**Which of the crystals that contain aluminium has the wanted minimum direct gap**

Here the question is which of 14 crystals that contain aluminium gives a minimum direct gap of 1.412 eV. A deviation of 0.100 eV is allowed. The minimum direct gap is calculated candidate by candidate, using PBEsol in ABINIT. The table below shows the known mean atomic mass of each candidate.

```
candidate     structure  mean atomic mass (u)
AlBN2            Pmn2_1                 16.45
LuYAl2O6         P4/mmm                 41.38
AlB3N4            P-43m                 14.43
ScAl2Ga2InN6         Cm                 36.44
AlGa2InP4         I-42m                 50.64
Sc2AlN3            P3m1                 26.49
Al2GaIn3P6         P3m1                 54.50
AlGa2P3           I-4m2                 43.23
AlInAs2            P3m1                 72.91
Al2InSb2As        I-4m2                 81.20
InAlN2            I-42d                 42.45
Al3Ga2InN6         P3m1                 34.94
Zn2Al3GaO8         R-3m                 29.24
LuAl2GaO6            R3                 39.47
```

Earlier results for crystals that contain aluminium show a trend. Those with a higher mean atomic mass mostly have a smaller minimum direct gap. This guides the choice. The first candidate is Sc2AlN3. Its minimum direct gap comes out at 2.803 eV. The value is too high. The next crystal, AlGa2P3, has a higher mean atomic mass: 43.23 u. It gives 1.670 eV. A straight line through the last two results puts the target at a mean atomic mass of about 47.04 u. Among the crystals left, AlGa2InP4 comes nearest, at 50.64 u. It gives 1.475 eV. The search ends here. This crystal is the one sought.